Among 14 crystals of two elements, we looked for a crystal whose density came to 4.341 g/cm³, to within 0.500 g/cm³, running PET-OMAD-S in UPET for one candidate at a time.

The table below gave the mean atomic mass of each candidate, known before the search started.

```
candidate             mean atomic mass (u)
Cu2O (R-3m)                             48
Au2Sn (I4/mmm)                         171
TiAl3 (P4/mmm)                          32
K2S (Pnma)                              37
Si4Ge (C2)                              37
CdF2 (rutile)                           50
Ru3Si2 (P-3m1)                          72
B6Bi (R-3m)                             39
Ti3Al (Cu3Au type)                      43
Pt7Sb (Fm-3m)                          186
Ta5C6 (P6_3/mcm)                        89
NbN (I4_1md)                            53
YC2 (I4/mmm)                            38
Zn2Pb (antifluorite)                   113
```

Earlier results for crystals of two elements showed that those with a higher mean atomic mass mostly had a higher density. We used that to guide the choice.

We started with CdF2, which gave 5.434 g/cm³.

That was too high, so the next crystal had a lower mean atomic mass. It was B6Bi, with 39 u, and it gave 6.142 g/cm³.

This time the rule of thumb failed. B6Bi took us further from the target, so the mean atomic mass was not all that counted. We kept going. To bring the value down, the next pick had a lower mean atomic mass. It was TiAl3, whose mean atomic mass was 32 u, and the result was 3.332 g/cm³.

To bring the value up, the next pick had a higher mean atomic mass. It was K2S, whose mean atomic mass was 37 u, and the result was 2.044 g/cm³.

The result for K2S moved away from the target, against the rule of thumb, so mean atomic mass was not all that mattered. We went on with the search. With the result below the target, we chose YC2, which had a higher mean atomic mass at 38 u, and got 4.644 g/cm³.

That matched the target of 4.341 g/cm³, and the search ended after five runs.